Target: a mean nearest-neighbour distance of 1.788 Å (tolerance 0.001 Å) for Zr2SiGeO8 (I-4), adjusted through the biaxial strain in the (001) plane. Method: CHGNet 0.3.0, the chgnet package. Within this data set, the setting takes the values -3, -2, -1 and 0 % only.

A first run was made at -3 %. It gives 1.780 Å.

The result is too low. The side of the next step is fixed by the fact that stretching a crystal usually moves its atoms apart, and the run at -2 % gave 1.788 Å.

With this result inside the tolerance, the search is complete. It required two runs.